Among 9 films with (11-20) faces, I look for one whose ionisation energy is 5.659 eV within 0.100 eV. Each candidate gets its own r2SCAN+D4 calculation in VASP. For the structures, I used the result of a relaxation with r2SCAN done before these runs. Earlier calculations provide the band gap for all candidates, as follows.

| candidate | crystal structure | film | band gap (eV) |
|---|---|---|---|
| Hg2TeS(11-20) | R3m | 8.8 Å | 0.99 |
| SrZn2N2(11-20) | P-3m1 | 7.1 Å | 0.63 |
| Cs2O(11-20) | R-3m | 10.3 Å | 1.09 |
| SiC(11-20) | wurtzite | 9.2 Å, H-capped | 3.25 |
| SbAs(11-20) | R3m | 6.1 Å | 0.54 |
| MgCdS2(11-20) | R3m | 8.1 Å | 2.90 |
| MgS2(11-20) | R-3m | 5.9 Å | 1.44 |
| MgTe(11-20) | wurtzite | 11.5 Å | 3.31 |
| GaAs(11-20) | wurtzite | 10.2 Å | 1.57 |

In earlier results for films with (11-20) faces, the ionisation energy was mostly higher when the band gap was larger. This guides the search.

The first candidate is SrZn2N2(11-20), with an ionisation energy of 3.441 eV. The result is below the target. Next is MgCdS2(11-20), with a larger band gap of 2.90 eV, which gives 6.538 eV. That is too high, so I take a crystal with a smaller band gap next: MgS2(11-20), whose band gap is 1.44 eV. It gives 5.000 eV. Since this falls short, the next candidate should have a larger band gap. I choose GaAs(11-20), at 1.57 eV, and get 5.354 eV. After four runs, I stopped the search at this point. The results so far and the rule guiding the search place the wanted crystal at a band gap between 1.57 eV and 2.90 eV, yet none of the candidates I have not tried falls in that interval. The closest result was that of GaAs(11-20), at 5.354 eV.